The task here is to pick out, from 12 crystals of space group R32, one with a band gap of 1.40 eV to within 0.10 eV. The band gap is calculated one crystal after another, using HSE06 in VASP. Before these calculations, the structures had been relaxed with PBE.

For reference, the mean atomic mass of each candidate, known beforehand:

```
candidate,mean atomic mass (u)
BaSc2B2O7,30.1
CaZrAl2O6,28.1
ScGa3B4O12,24.5
LaSc2SbO6,44.7
Ca2SiCO6,21.6
LaSc2BO6,33.6
SnO2,50.2
LuGaO3,58.5
LaSc2BiO6,53.4
ScInO3,41.6
SrZrAl2O6,32.9
PbTiO3,60.6
```

Guide for the choice: in earlier results for crystals of space group R32, those with a higher mean atomic mass mostly have a smaller band gap. First candidate: CaZrAl2O6. Its band gap comes out at 5.20 eV. That's too high, so next is a crystal with a higher mean atomic mass: PbTiO3, at 60.6 u. It gives 1.42 eV. This crystal fits the target of 1.40 eV. The search ends here.